Finding a crystal with a wanted band gap among crystals of three elements

There are 11 crystals of three elements to choose from, and the one wanted has a band gap of 1.2 eV, to within 0.2 eV. Its band gap is found by calculations with HSE06 in VASP, done for one candidate after another. The crystal structures used here had been relaxed beforehand with a different method, LDA. The following table gives the mean atomic mass of all candidates, which is known beforehand.

```
candidate  structure  mean atomic mass (u)
Si5GeN8           Pm                    23
TiBr2O        P4/mmm                    56
KNO3            Pnma                    20
Hf3TiO8         Cmmm                    59
Pd2AsP3           P1                    63
AgTcO4        I4_1/a                    45
SiGeO4         F-43m                    27
K2TeCl6        Fm-3m                    46
Si2N2O        Cmc2_1                    20
Ge2Sb2Se5         Cm                    87
Al5GaN6         P31m                    24
```

For crystals of three elements, previous calculations suggest that a higher mean atomic mass usually goes together with a smaller value of the band gap. The search made use of this trend. The first calculation is for SiGeO4 and gives 6.4 eV. The value is too high. The next choice is therefore Ge2Sb2Se5, which has a higher mean atomic mass of 87 u, and its result is 0.2 eV. The value is too low. The next choice is therefore Pd2AsP3, which has a lower mean atomic mass of 63 u, and its result is 1.1 eV. The result is within the tolerance, which means this crystal is the answer, found after three runs.